# Density of HfTiNb2C4 (C2/m) as a function of biaxial strain in the (001) plane

We determine, with PBEsol calculations in Quantum ESPRESSO, the biaxial strain in the (001) plane that brings the density of HfTiNb2C4 (C2/m) to 8.438 g/cm³ within 0.030 g/cm³. Calculations are available only at -1.2, 0, +1.2 and +2.4 %.

A first calculation at +1.2 % gives 8.501 g/cm³.

It is known that stretching a crystal usually lowers its density. With the value so far too high, the search moves to +2.4 %, which yields 8.351 g/cm³.

Between the adjacent settings +1.2 % and +2.4 % the result crosses 8.438 g/cm³, but neither run is within the tolerance. Of the two, +1.2 % comes closest with 8.501 g/cm³. Interpolating linearly, the target would be reached near +1.7 %.